At which pressure does the density of CaAg2S2 (P-3m1) reach 5.59 g/cm³, within 0.06 g/cm³? We answer this with calculations using PET-MAD-S 1.6 in UPET. We can only run the calculations at the following settings: 0, 5, 10 and 20 GPa. Values in between are not available.

We start at 5 GPa and get 5.46 g/cm³. The value so far is too low. Since pressure raises the density, the next run uses 10 GPa, and it gives 5.76 g/cm³. Between 5 GPa and 10 GPa there are no other settings to try, and the target of 5.59 g/cm³ falls between their results. Neither result is within the tolerance, though. The best we have is 5 GPa, at 5.46 g/cm³. A straight-line estimate puts the target at about 7.2 GPa.